Here we look for a crystal with a band gap of 1.4 eV, within 0.2 eV, among 11 crystals that contain calcium. One candidate at a time is calculated with LDA using FLEUR. The structures used here were relaxed beforehand with a different method, PBEsol.

As a starting point, the known mean atomic mass of every candidate is listed in the table below.

```
candidate  structure  mean atomic mass (u)
BaCaBr2F2        R3m                    63
CaMgO2        P4/mmm                    24
CaH2            Pnma                    14
SrCa            Pmma                    64
CaZnO2      I4_1/amd                    34
CaTi2Sn2      P4/nmm                    75
BaCa3O         Pm-3m                    55
Ca2Mg2OF6       Pmmn                    24
SrCaAsI         Pmm2                    82
Ca2TiSiO6     P4/mmm                    25
CaCd2P2        P-3m1                    65
```

Among crystals that contain calcium, those with a higher mean atomic mass have mostly shown a smaller band gap in earlier results. That rule guides the choice here.

First on the list is CaTi2Sn2, which gives a band gap of 0.0 eV. This is too low, so a crystal with a lower mean atomic mass is taken next: BaCa3O, with 55 u. It gives 0.0 eV. That falls short, so the next candidate is CaZnO2, with a lower mean atomic mass of 34 u. Its result is 2.5 eV. After three runs, it is time to take stock. The rule behind the search, together with the results we have, places the wanted mean atomic mass between 34 u and 55 u. No candidate that is still untried lies in that range. Of everything computed, CaZnO2 came nearest, at 2.5 eV.